Here I looked for the shear strain between [100] and [001] that gives Ba2InBi (Amm2) a mean nearest-neighbour distance of 3.425 Å, allowing a deviation of 0.001 Å. All runs used PBE in VASP 6.6.1. Since the calculations can only be done at 0, +1.2, +2.4 and +3.6 %, the question really comes down to which of these settings gets closest.

At 0 %, the starting point, the result is 3.431 Å. Starting at an extreme setting has a useful consequence here: the value was too high, so every remaining candidate lies on the same side. The next run used +1.2 % and returned 3.428 Å. Drawing a straight line through the last two results puts the target at roughly +2.4 %. The closest setting I could use is +2.4 %, and it gives 3.425 Å. This is close enough to the target of 3.425 Å, and the search ends after three runs.